## Selecting one of the selenium-doped crystals that contain phosphorus by its substitution energy

This search goes through 10 selenium-doped crystals that contain phosphorus to find a substitution energy of −1.0 eV within 0.1 eV. The calculations use PBEsol in GPAW, one candidate at a time.

Earlier calculations provide the distance to the site's neighbours for every candidate. The following table collects these values.

```
candidate  crystal structure                             defect  mean distance to neighbours (Å)
LiFeP                 P4/nmm         Se-doped, cell of 24 atoms                            2.296
MoP                  WC type         Se-doped, cell of 36 atoms                            2.495
Al2InAsP2               P3m1         Se-doped, cell of 24 atoms                            2.631
KTiPBr2                P-6m2         Se-doped, cell of 35 atoms                            2.520
Ge2PBr                     –  Se-doped, sheet, cell of 32 atoms                            2.451
PH4F                  P6_3mc         Se-doped, cell of 36 atoms                            1.524
Al2AsP                   R3m         Se-doped, cell of 28 atoms                            2.548
In3AsP2                P-3m1         Se-doped, cell of 24 atoms                            2.832
B6AsP5                    Cm         Se-doped, cell of 24 atoms                            2.085
Al4SbAs2P               Pmm2         Se-doped, cell of 32 atoms                            2.557
```

Earlier results for selenium-doped crystals that contain phosphorus show that those with a larger distance to the site's neighbours mostly have a lower substitution energy. This guides the choice among the candidates.

For Se-doped MoP, the first candidate, the substitution energy is 1.4 eV. The result is above the target. A larger distance to the site's neighbours is chosen next: Se-doped In3AsP2, with 2.832 Å, which gives −1.0 eV. This crystal meets the target within the tolerance. The search is complete.